For ZrSnSe2S2 (P-4), the question is which pressure gives a change in volume per atom of -13.76 % within 0.60 %. Each run is an r2SCAN calculation in VASP. The answer is limited to the computed settings, which are 1.5, 3, 4.5 and 6 GPa.

First run: 1.5 GPa, giving -9.18 %.

A value above the target at the end of the range leaves only one direction open. The run with 4.5 GPa comes next and gives -17.56 %.

By linear estimate from the last two runs, the target lies near 3.1 GPa. The run at 3 GPa, the closest setting available, gives -14.09 %.

The result meets the target of -13.76 % within the tolerance. The search is complete.